Target: density of Cu3SbP (P-6m2) equal to 6.34 g/cm³ (tolerance 0.04 g/cm³). Varied: pressure. Method: PET-OMat-S, UPET. The data set contains runs at 0, 5, 10 and 15 GPa and at no other settings.

At 0 GPa, the first calculation yields 6.02 g/cm³. Value so far: too low. Physically, pressure raises the density. The search therefore moves to 5 GPa, with the result 6.36 g/cm³. This is within the tolerance, and the search ends. The interpolated setting for exactly 6.34 g/cm³ is about 4.71 GPa.